The transverse speed of sound of CaS (rock salt) as a function of pressure: work so far

The question for CaS (rock salt) is at which pressure its transverse speed of sound reaches 4.029 km/s, within 0.006 km/s. We answer it with PBEsol calculations in Quantum ESPRESSO. The calculations can be done at 0, 1, 2, 3 and 4 GPa and at no other settings.

The first run, at 4 GPa, gives 4.088 km/s. The first run already used the setting at the end of the range, and its value came out too high. Only settings on one side remain, so the next run used 2 GPa, which gave 4.032 km/s. That meets the target of 4.029 km/s within the tolerance, which ends the search after two runs.